# The bulk modulus of crystals that contain silver and the search for a given value

Using LDA in GPAW, I calculated the bulk modulus for one candidate at a time, to find which of 11 crystals that contain silver reaches 125 GPa within 4 GPa.

As a starting point, here are the volumes per atom of the candidates from earlier calculations.

| candidate | structure | volume per atom (Å³) |
|---|---|---|
| Li2AgAu | Heusler | 14.1 |
| Ba2AgAuBi2 | P-6m2 | 30.8 |
| MgAgSn | half-Heusler | 21.5 |
| HfAg3C | Pm-3m | 15.3 |
| CuAgSn | I4/mmm | 17.2 |
| YAg3C | Pm-3m | 16.3 |
| Ag3Au | Cu3Au type | 16.2 |
| SrAgAs | P6_3/mmc | 23.2 |
| Cd2AgAu | Heusler | 17.5 |
| BaAgAs | P6_3/mmc | 26.0 |
| CaAgTeF | P4/nmm | 19.2 |

To choose the next candidate, I relied on earlier results for crystals that contain silver: those with a larger volume per atom mostly show a lower bulk modulus. Starting with BaAgAs, I obtained a bulk modulus of 58 GPa. To bring the value up, the next crystal needed a smaller volume per atom. I took Cd2AgAu, with 17.5 Å³, and the result was 126 GPa. This is the crystal sought. The search took two runs in total.